The question for TiWO4 (Cmmm) is this: at which pressure does its lattice parameter a come to 6.582 Å, within 0.003 Å? Calculations with PBEsol in VASP 6.6.1 will tell us. In answering this, we are restricted to the settings at which a run can be made, namely 0, 2.5, 5 and 7.5 GPa.

We begin at 5 GPa, where the calculation yields 6.593 Å. So far the result is too high. Physics tells us that pressure usually shortens the lattice parameters, and following that hint we move to 7.5 GPa, where the value comes out at 6.576 Å. The neighbouring settings 5 GPa and 7.5 GPa give results on either side of the target of 6.582 Å, yet neither falls within the tolerance. The closer of the two is 7.5 GPa, with 6.576 Å, and a straight line between the two results would reach the target at about 6.6 GPa.